**Searching crystals of three elements for a target density**

Among 12 crystals of three elements, the aim is to find one with a density of 2.62 g/cm³, within 0.20 g/cm³, by calculating the density with PBE in VASP 6.6.1 for one candidate after another. Listed below is the mean atomic mass of every candidate, which is known in advance.

| candidate | mean atomic mass (u) |
|---|---|
| Ti2SnTe3 (P-4m2) | 99.54 |
| GeSn2O2 (P6mm) | 68.41 |
| GeSn2P2 (I4/mmm) | 74.40 |
| AlB2N3 (I-4m2) | 15.10 |
| Al3SiSe4 (I4/mmm) | 53.11 |
| Na2Pd2O3 (P6/mmm) | 43.83 |
| Ta3WN2 (P6/mmm) | 125.78 |
| SnPb5Se6 (Pm) | 135.71 |
| NaTaO (P-6m2) | 73.31 |
| Ba3ZnO4 (Pm-3m) | 67.67 |
| Ga2SnSe (P-6m2) | 84.28 |
| KZnAl4 (F-43m) | 35.40 |

Since earlier results for crystals of three elements show a higher mean atomic mass mostly going with a higher density, the candidates are chosen accordingly.

The first candidate is GeSn2P2, and its density comes out as 5.29 g/cm³. Since the result is too high, the next candidate has a lower mean atomic mass. This is KZnAl4, at 35.40 u, and it gives 2.73 g/cm³. Since this is within the tolerance of the target value, this crystal is the one that was looked for, found after two runs.